Using PBEsol in VASP, I looked for the biaxial strain in the (0001) plane at which the band gap of AlBN2 (P3m1) equals 4.212 eV to within 0.020 eV. The settings available to me were limited to -0.75, 0, +0.75 and +1.5 %.

My first run, at 0 %, gives 4.042 eV. Since the value is too low and one run cannot show the direction, I added a run at +0.75 %. It gives 4.152 eV. A straight line through the last two runs reaches the target at about +1.16 %. The nearest setting available is +1.5 %, and it gives 4.255 eV. So the target of 4.212 eV cannot be hit with the settings on offer. It lies between the results for the neighbours +0.75 % and +1.5 %, neither within the tolerance. The best of the two is +1.5 %, with 4.255 eV. If the value changed in a straight line between them, it would reach the target at about +1.19 %.

I have gathered all of these runs in the table that follows, listed in the order I ran them.

| strain (%) | band gap (eV) |
|---|---|
| 0 | 4.042 |
| 0.75 | 4.152 |
| 1.5 | 4.255 |